Calculations with WC in SIESTA serve to establish the biaxial strain in the (100) plane at which ZrHf3O8 (P-4m2) attains a minimum direct gap of 4.241 eV, within 0.007 eV. Structural relaxation preceded the calculations and was carried out with PBEsol. The available runs are restricted to the settings 0, +1, +2 and +3 %.

At 0 %, the first run yields 4.254 eV. Because the initial run was made at the extreme setting and its value was too high, the search could continue in one direction only. At +1 % the value is 4.221 eV. The results for 0 % and +1 % enclose the target of 4.241 eV, but both miss it by more than the tolerance, and no other setting lies between them. The best available result is 4.254 eV, for 0 %. A linear estimate puts the target at about +0.4 %.